Among 11 crystals that contain oxygen, we look for one whose density equals 7.951 g/cm³ within 0.100 g/cm³. VASP calculates the density at the PBE level for one candidate at a time.

The table below lists the known mean atomic mass of each candidate.

| candidate | mean atomic mass (u) |
|---|---|
| AlNi2SbO6 (R3) | 36.2 |
| Sc2InCuO4 (P-6m2) | 41.5 |
| SnPbO3 (P4mm) | 74.8 |
| La2PdO4 (I4/mmm) | 64.0 |
| NbBiO4 (P-4m2) | 61.0 |
| LuBi2ClO4 (P4/mmm) | 86.5 |
| Hf2TiVO8 (P2/m) | 48.6 |
| LaScB2O6 (R-3) | 30.1 |
| YMn2O4 (R-3m) | 37.5 |
| BaWO4 (I4_1/a) | 64.2 |
| AlAgSb4O12 (P2/m) | 45.2 |

Among crystals that contain oxygen, those with a higher mean atomic mass mostly have a higher density, according to earlier results. We use this to choose the next candidate. The first candidate is Hf2TiVO8, with a density of 7.005 g/cm³. The result falls short of the target. We move to a higher mean atomic mass and take NbBiO4 (61.0 u), which yields 7.891 g/cm³. This crystal satisfies the target of 7.951 g/cm³ within the tolerance, and the search closes after two runs.